At what strain along [100] under uniaxial stress does the volume per atom of YSc2N3 (Immm) reach 12.77 Å³, within 0.01 Å³? We answer this with calculations using SevenNet-l3i5 in SevenNet. Only the following settings are available for runs: -0.5, 0, +0.5 and +1 %.

A first calculation at 0 % yields 12.70 Å³. The value so far is too low. Since stretching a crystal usually gives it more volume, the next setting should be +0.5 %. The run at +0.5 % gives 12.73 Å³.

Drawing a straight line through the last two results, we expect the target near +1.17 %. We run at +1 %, the closest setting available, and obtain 12.77 Å³. That is within the tolerance, and the search is complete.